At which share of Ni replaced by Pt does the density of YNi5 (P6/mmm) come to 15.326 g/cm³, within 0.400 g/cm³? To answer this, PBEsol calculations are run in GPAW at several settings. The set of settings for which runs can be carried out is fixed to 0, 60, 80 and 100 %.

The search starts at 0 %, where the result is 8.117 g/cm³. Because the first run was made at an extreme setting and came out too low, every remaining choice lies on one side of it. The workflow therefore moves to 80 %, and this run returns 15.355 g/cm³. With this result inside the tolerance, the workflow stops, having used two runs in total.